Among 15 crystals that contain niobium, the aim is to find a crystal with a density of states near the Fermi level of 0.45 states/eV per atom, within 0.03 states/eV per atom. Each candidate is calculated in turn, using PBEsol in FLEUR MaX-R8.1. The mean atomic mass of every candidate is already known and is listed in the table below.

\begin{tabular}{lrr}
\hline
candidate & structure & mean atomic mass (u) \\
\hline
ZrHf2Nb2N5 & R3m & 70.4 \\
TaNbN2 & Pmm2 & 75.5 \\
Sr2TiNbO6 & P4/mmm & 41.2 \\
TaNbSi2 & Immm & 82.5 \\
TiNbC & R3m & 50.9 \\
TaNbW2 & P4/mmm & 160.4 \\
ZrHfNb2N4 & P2/m & 63.9 \\
Nb2CoCu & P4/mmm & 77.1 \\
Ti3Nb2N5 & Immm & 39.9 \\
Sr2NbSnO6 & P4/m & 48.3 \\
YNbMo4 & F-43m & 94.3 \\
TaNbRu2 & P4/mmm & 119.0 \\
Zr2NbRu3Si3 & Amm2 & 73.6 \\
Ba2HfNbO6 & P4/mmm & 64.2 \\
Nb3Sn & Cu3Au type & 99.4 \\
\hline
\end{tabular}

Among crystals that contain niobium, earlier results show that those with a higher mean atomic mass mostly have a higher density of states near the Fermi level. This guides the choice of the next candidate.

1. The search starts with YNbMo4, and the calculation gives 0.55 states/eV per atom.
2. This is too high, so the next candidate should have a lower mean atomic mass. The choice is TaNbSi2, whose mean atomic mass is 82.5 u, and it gives 0.47 states/eV per atom.

This crystal satisfies the target within the tolerance, which ends the search after two runs.